The biaxial strain in the (0001) plane required for a given band gap of Si3Ge (R3m)

The aim is to establish the biaxial strain in the (0001) plane for which the band gap of Si3Ge (R3m) lies within 0.02 eV of 0.35 eV. To this end, runs at several settings were made with r2SCAN in VASP. All structures used here were first relaxed with PBE. The available settings are restricted to 0, +1.5, +3 and +4.5 %, and no intermediate values can be computed.

The search begins at 0 %, where the value obtained is 0.76 eV. The first run used a setting at one end of the available range, and its result was too high. Only settings on one side therefore remain, and the next run uses +3 %, which gives 0.64 eV. Although the change moved toward the target, it fell short, so the search proceeds further, to +4.5 %. The result there is 0.35 eV. The result is thus close enough to the target, and the search is complete after three runs.